# NbMoSe4 (Cm): finding the strain along [100] under uniaxial stress that gives a chosen density

This search looks for the strain along [100] under uniaxial stress that brings the density of NbMoSe4 (Cm) to 6.731 g/cm³, with a tolerance of 0.008 g/cm³, using rev-vdW-DF2 calculations run in VASP. Only the settings -1.5, -0.75, 0, +0.75 and +1.5 % were available for the runs.

The first run, at 0 %, gives 6.696 g/cm³. With the value too low, the choice of the next setting follows from the fact that stretching a crystal usually lowers its density. Accordingly, -0.75 % is tried next, and it yields 6.736 g/cm³.

The search is therefore complete after two runs. Between the runs, the interpolated setting for exactly 6.731 g/cm³ is about -0.656 %.